Picking out a crystal with the right shear modulus from crystals that contain indium

The task is to pick, from 8 crystals that contain indium, a crystal whose shear modulus is 23.22 GPa, give or take 2.00 GPa. Each candidate is calculated in turn with PET-OMat-S, using UPET 0.3.1. For each candidate, the mean nearest-neighbour distance is already known from earlier calculations. The table that follows lists them.

| candidate | mean nearest-neighbour distance (Å) |
|---|---|
| Al2GaIn3As3P3 (P31m) | 2.5028 |
| InAuTe2 (R3m) | 2.7854 |
| Sc3GaIn2N6 (Pm) | 2.2175 |
| In5As4P (R3m) | 2.6488 |
| Ga4InAs5 (R3m) | 2.5051 |
| GaIn3Sb3N (Pm) | 2.4506 |
| AlGaIn4N6 (P3m1) | 2.0525 |
| In3SbAs2 (P3m1) | 2.7225 |

Earlier calculations on crystals that contain indium show a trend that guides our choice: crystals of this kind with a larger mean nearest-neighbour distance mostly have a lower shear modulus. To begin, we calculate Al2GaIn3As3P3 and obtain a shear modulus of 32.31 GPa. To bring the value down, a crystal with a larger mean nearest-neighbour distance is needed. In5As4P, with a mean nearest-neighbour distance of 2.6488 Å, gives 26.83 GPa. From a straight line through the two most recent results, we aim for a mean nearest-neighbour distance of about 2.7450 Å. The nearest candidate left is In3SbAs2, at 2.7225 Å, and the calculation gives 19.90 GPa. The search has now run its course without finding the crystal it was looking for. Based on the results and the rule we followed, the mean nearest-neighbour distance of that crystal should lie between 2.6488 Å and 2.7225 Å. The remaining candidates all lie outside this range. For reference, the closest result was that of In3SbAs2, at 19.90 GPa.